The question taken up next concerns Nb2AlC (P6_3/mmc): which strain along [0001] under uniaxial stress gives it a density of 6.375 g/cm³, to within 0.005 g/cm³? It is settled by calculations with PBE in VASP 6.6.1. Calculations are available at 0, +1.2, +2.4 and +3.6 % and at no other settings.

A first calculation is made at +3.6 % and returns 6.265 g/cm³. So far the result is too low. It is known that stretching a crystal usually lowers its density, and this points the search toward +2.4 %. The value there is 6.303 g/cm³. A linear estimate from the last two results puts the target near +0.1 %. The closest setting that can be used is 0 %, where the result is 6.372 g/cm³. This lies within the tolerance of the target, and the search ends after three runs.